Solving for the biaxial strain in the (0001) plane at which WSe2 (P6_3/mmc) reaches a target density

The question is at which biaxial strain in the (0001) plane the density of WSe2 (P6_3/mmc) reaches 9.30 g/cm³. A tolerance of 0.05 g/cm³ is allowed. Calculations with PBE+D3(BJ) in VASP 6.6.1 answer it. The search is limited to the settings -3, -1.5, 0, +1.5 and +3 %.

The search begins at 0 %. This gives 9.52 g/cm³. The value so far is too high. We know that stretching a crystal usually lowers its density. The next setting is therefore +3 %. It gives 9.08 g/cm³. Draw a straight line through the last two points. It meets the target near +1.5 %. At +1.5 %, the closest setting, we get 9.29 g/cm³. This is close enough. The search is complete after three runs.